Finding the uniaxial strain along z that gives MoS2 (P6_3/mmc) the wanted volume per atom

Goal: the uniaxial strain along z that brings the volume per atom of MoS2 (P6_3/mmc) to 17.10 Å³, within 0.03 Å³. Each run is a calculation with PBE+D3(BJ) in the unnamed code. Runs are possible only at the following settings: -3, -2.4, -1.8, -1.2, -0.6 and 0 %.

First run: at -2.4 %, the value is 16.89 Å³. The value so far is too low. Since stretching a crystal usually gives it more volume, the next run moves to -0.6 %, which gives 17.20 Å³. The straight line through the two latest points crosses the target at roughly -1.18 %. At -1.2 %, the nearest setting, the value is 17.10 Å³. This meets the target of 17.10 Å³ within the tolerance, which ends the search.

For reference, here are all of these runs in the order they were carried out.

| strain (%) | volume per atom (Å³) |
|---|---|
| -2.4 | 16.89 |
| -0.6 | 17.20 |
| -1.2 | 17.10 |